**Search among crystals of space group I-4m2 that contain nitrogen for a crystal with a specified maximum zone-centre phonon frequency without LO shift**

From 11 crystals of space group I-4m2 that contain nitrogen, a crystal with a maximum zone-centre phonon frequency without LO shift of 669.77 cm⁻¹, within 8.00 cm⁻¹, was sought. Each candidate was calculated individually with r2SCAN in the unnamed plane-wave code. The mean nearest-neighbour distance of each candidate, known from earlier calculations, is listed below.

```
candidate  mean nearest-neighbour distance (Å)
ZrHf2TiN4                                2.230
YSc2InN4                                 2.252
HfTi2TaN4                                2.158
Al2In3N5                                 2.035
Ti2Mo2CN                                 2.018
GaIn2N3                                  2.066
Zr2Mo2CN                                 2.087
Zr2HfNbN4                                2.249
ZrHf2TaN4                                2.239
Ga3As2N                                  2.245
ZrHfTi2N4                                2.181
```

Earlier results for crystals of space group I-4m2 that contain nitrogen had shown a tendency for those with a larger mean nearest-neighbour distance to have a lower maximum zone-centre phonon frequency without LO shift, and the search made use of this.

The search began with ZrHf2TiN4, which gave 550.37 cm⁻¹.

Since the value fell short of the target, the next candidate had a smaller mean nearest-neighbour distance. This was GaIn2N3 (2.066 Å), which gave 625.80 cm⁻¹.

The result was too low, so a crystal with a smaller mean nearest-neighbour distance was chosen next: Ti2Mo2CN, with a mean nearest-neighbour distance of 2.018 Å. It gave 738.68 cm⁻¹.

According to a linear estimate, the target corresponded to a mean nearest-neighbour distance of about 2.047 Å. The next candidate was Al2In3N5 (2.035 Å), which gave 709.19 cm⁻¹.

The search ended without a match. From the results obtained and the rule that guided the search, the mean nearest-neighbour distance of the wanted crystal was expected to lie between 2.035 Å and 2.066 Å, but none of the untried candidates fell in that range. The closest result was that of Al2In3N5, at 709.19 cm⁻¹.